Calculations with LDA, performed in CP2K, are used to determine the pressure at which ZrAl3 (I4/mmm) attains a volume per atom of 14.8 Å³, within 0.1 Å³. Results may be obtained at 0, 5, 10 and 15 GPa, but not at intermediate or other settings.

Starting at 10 GPa, the calculation gives 15.3 Å³.

At this stage the result was too high. It is known that pressure lowers the volume per atom. Accordingly, the search moved to 15 GPa, where the calculated value was 14.8 Å³. This satisfies the tolerance. In total the search comprised two runs.